We want to find the pressure at which CO2 (rutile) has a band gap of 11.78 eV, give or take 0.02 eV. To get there, we run DD-r2SCANH in VASP. For the structures, we started from ones relaxed with r2SCAN+rVV10. The runs are limited to 0, 1, 2 and 4 GPa, with nothing in between.

Starting at 2 GPa, we get 11.57 eV. The value is below the target, but one run doesn't tell us which way to move. At 4 GPa we get 11.45 eV. The last step went the wrong way, so we try 1 GPa, on the other side. It gives 11.64 eV. The last step went the right way but not far enough, so we go further, to 0 GPa. That gives 11.78 eV. That's within the tolerance of the target, so we can stop here.